The aim was to find, among 8 films with (11-20) faces that contain nitrogen, a crystal whose ionisation energy is 5.76 eV to within 0.04 eV. Each candidate was calculated separately using PBE+D3(BJ) in CP2K 2026.2. Before these calculations, the structures were relaxed with a different method, PBEsol.

Earlier calculations provide the band gap for every candidate, as shown in the following table.

| candidate | crystal structure | film | band gap (eV) |
|---|---|---|---|
| Al3P2N(11-20) | P3m1 | 3.6 Å | 1.8 |
| In2PN(11-20) | P3m1 | 3.8 Å | 1.6 |
| AlBN2(11-20) | P3m1 | 4.3 Å | 1.8 |
| GaIn2N3(11-20) | P3m1 | 6.8 Å | 0.8 |
| GaAlN2(11-20) | P3m1 | 7.9 Å | 2.2 |
| In2AsN(11-20) | P3m1 | 3.9 Å | 1.4 |
| Al2PN(11-20) | R3m | 3.4 Å | 2.7 |
| MgGeN2(11-20) | P3m1 | 9.6 Å | 0.8 |

For films with (11-20) faces that contain nitrogen, previous results indicate that the band gap and the ionisation energy tend to rise together: where the band gap is larger, the ionisation energy is mostly higher as well. This informs the order of candidates.

Starting with AlBN2(11-20), the result is 4.92 eV. The value is too low. Moving to a larger band gap, the next candidate was Al2PN(11-20), with 2.7 eV, and it gave 6.06 eV. The value is too high. Moving to a smaller band gap, the next candidate was GaAlN2(11-20), with 2.2 eV, and it gave 5.74 eV. That matches the target of 5.76 eV, so this crystal is the one looked for.